At which strain along [0001] under uniaxial stress does the minimum direct gap of BaSrCaMgSi2O8 (P3m1) reach 4.75 eV, within 0.01 eV? Calculations with PBE in SIESTA answer this. Only the values -3, -1.5, 0, +1.5 and +3 % can be sampled in the calculations.

The first run, at 0 %, gives 4.81 eV. Too high so far. To find the direction, a second run is made at +3 %, giving 4.68 eV. A linear estimate from the last two runs puts the target near +1.4 %. The closest setting is +1.5 %. It gives 4.75 eV. This result lies close enough to the target of 4.75 eV. The search stops after three runs.

The following table gives all runs above, in the sequence in which they were made.

\begin{tabular}{lr}
\hline
strain (\%) & minimum direct gap (eV) \\
\hline
0 & 4.81 \\
3 & 4.68 \\
1.5 & 4.75 \\
\hline
\end{tabular}